The task is to find which of 16 films with (11-20) faces has a surface energy of 0.38 J/m², to within 0.07 J/m². The surface energy is calculated for one candidate at a time with PET-OMAD-S in UPET 0.3.1. The mean nearest-neighbour distance of each candidate is known from earlier calculations and is listed below.

| candidate | crystal structure | film | mean nearest-neighbour distance (Å) |
|---|---|---|---|
| AlBAs2(11-20) | R3m | 12.8 Å | 2.1576 |
| ScAgS2(11-20) | R3m | 7.4 Å | 2.4314 |
| GaIn2Te2Se(11-20) | P3m1 | 6.3 Å | 2.7809 |
| In2CN(11-20) | R-3m | 5.0 Å | 2.2786 |
| VAl(11-20) | WC type | 8.2 Å | 2.5361 |
| Al3BAs4(11-20) | R3m | 3.8 Å | 2.2528 |
| Zr2SN2(11-20) | P6_3/mmc | 7.1 Å | 2.1730 |
| MgSiN2(11-20) | P3m1 | 9.3 Å | 1.7692 |
| AlGa2In2P5(11-20) | R3m | 7.9 Å | 2.3879 |
| LiTaO3(11-20) | R3c | 10.3 Å | 1.8948 |
| ScTiCN(11-20) | R3m | 7.8 Å | 2.0613 |
| Mg2Zn2SeS3(11-20) | P3m1 | 9.8 Å | 2.3426 |
| AlGaBiAs(11-20) | R3m | 10.8 Å | 2.5282 |
| InN(11-20) | wurtzite | 10.7 Å | 2.1169 |
| ZnHgTeSe(11-20) | R3m | 6.6 Å | 2.5304 |
| BeGeAs2(11-20) | R3m | 7.6 Å | 2.2688 |

For films with (11-20) faces, previous results indicate that the surface energy is mostly lower where the mean nearest-neighbour distance is larger. The choice of the next candidate follows this trend.

The first candidate is VAl(11-20), with a surface energy of 2.04 J/m².

The value exceeds the target. We therefore moved to GaIn2Te2Se(11-20), whose mean nearest-neighbour distance is larger at 2.7809 Å, and obtained 0.36 J/m².

This crystal fits the target, and the search stops here.